The question was which of 14 crystals of three elements came to a maximum zone-centre phonon frequency without LO shift of 286 cm⁻¹, within 20 cm⁻¹. Candidates were calculated one after the other with MACE-MPA-0 in MACE. The bulk modulus of each candidate was already known from earlier calculations:

| candidate | structure | bulk modulus (GPa) |
|---|---|---|
| MgTiO3 | R-3 | 160.78 |
| CoNi3Sn4 | P2/m | 108.87 |
| Fe3GeSn | R3m | 87.21 |
| Mn2CoNi2 | I4mm | 186.79 |
| Hf5CN4 | R-3m | 273.63 |
| ZrHf5N6 | P-6m2 | 263.36 |
| Fe2PdRh | P4/mmm | 161.83 |
| TaNbSi | P3m1 | 149.47 |
| MgZrBi2 | R-3m | 50.89 |
| Mg2PBr | R-3m | 48.82 |
| HfMnB | P-62m | 228.94 |
| GeSnC3 | R3m | 158.83 |
| ZnSiBi2 | P4/mmm | 50.26 |
| Al6Co5Rh | P4/mmm | 191.28 |

Earlier results for crystals of three elements showed that those with a higher bulk modulus mostly had a higher maximum zone-centre phonon frequency without LO shift. This guided the choice of candidates.

1. Run 1 was on HfMnB. The maximum zone-centre phonon frequency without LO shift came to 525 cm⁻¹.
2. Result too high. Moved to a lower bulk modulus with TaNbSi (149.47 GPa): 304 cm⁻¹.

With 304 cm⁻¹, TaNbSi was close enough to 286 cm⁻¹. The search ended after two runs.